Among 15 crystals of space group Pm, we search for one with a transverse speed of sound of 2.21 km/s within 0.10 km/s, calculating each candidate separately with MACE-MPA-0 in MACE 0.3.16.

The volume per atom of each candidate is known from earlier calculations and is listed in the table below.

```
candidate      volume per atom (Å³)
Ni3PtGe4                     14.579
SiGe5Sb8                     32.126
Cd3Ni2AgPtSn3                19.998
Al2Ga2SbP3                   22.690
Sc4GaInN6                    11.406
TiPt7Si8                     15.230
Ca4Zr3HfS12                  22.045
CoPt3Si2Ge2                  15.071
CrFe3NiPt                    12.463
ZrSi4Sn3S2O14                13.285
Ni2Pd4Ge2Sn                  15.108
Si5SnN8                      11.496
TiTaTe2Se2                   27.555
Zr4W3MoSi8                   15.948
Ni3Au3Sn2                    16.247
```

For crystals of space group Pm, a larger volume per atom mostly goes with a lower transverse speed of sound, as earlier results show. We use this to choose.

1. We begin with ZrSi4Sn3S2O14 and obtain 2.89 km/s.
2. To bring the result down, the search picks a crystal with a larger volume per atom: Ni3Au3Sn2 (16.247 Å³). It gives 1.28 km/s.
3. Drawing a straight line through the last two points suggests a volume per atom of roughly 14.536 Å³. We take Ni3PtGe4, with 14.579 Å³, and obtain 2.27 km/s.

With this crystal the search ends after three runs.